Finding the right pressure for a chosen minimum direct gap in TlSnI3 (Cmcm)

The task is to find the pressure at which TlSnI3 (Cmcm) has a minimum direct gap of 1.46 eV, within 0.01 eV, using PBEsol calculations in the unnamed code. The calculations can only be run at a fixed set of settings: 0, 0.3, 0.7, 1.5, 3 and 5 GPa.

A first calculation is made at 1.5 GPa. It returns 1.37 eV. With the value too low and no direction yet known, the next calculation goes to 3 GPa. It returns 1.28 eV. Drawing a straight line through the last two results points to roughly 0.00 GPa. The closest setting on offer, 0 GPa, yields 1.49 eV. By a linear estimate from the last two runs, the target lies near 0.43 GPa. The run at 0.3 GPa, the nearest setting available, gives 1.46 eV. Close enough: the search is complete.